### Tuning the mean nearest-neighbour distance of Si4Sn (Cm) by varying the biaxial strain in the (010) plane

For Si4Sn (Cm), a mean nearest-neighbour distance of 2.4244 Å is wanted, with a tolerance of 0.0020 Å. The biaxial strain in the (010) plane is changed from run to run, and the mean nearest-neighbour distance is calculated each time with PBE in VASP. Runs are restricted to a fixed set of settings, namely -1, -0.5, 0, +0.5 and +1 %.

A value of 2.4091 Å is found in the first run, which is made at 0 %.

The result obtained so far is too low. This can be corrected by using the fact that stretching a crystal usually moves its atoms apart. On that basis +1 % is chosen, giving 2.4247 Å. This is within the tolerance, so the search is complete.